For LaGaO3 (Imma), the strain along [001] under uniaxial stress giving a volume per atom of 12.136 Å³ within 0.007 Å³ is located with PBE calculations in VASP 6.6.1. Runs are restricted to -1.5, -0.75, 0, +0.75 and +1.5 %, and no other settings can be used.

The calculation at 0 % yields 12.199 Å³. It is known that stretching a crystal usually gives it more volume. With the current value too high, -1.5 % was therefore chosen next, and 12.133 Å³ was obtained. With this, 12.136 Å³ is matched within the tolerance after two runs, and the search is closed.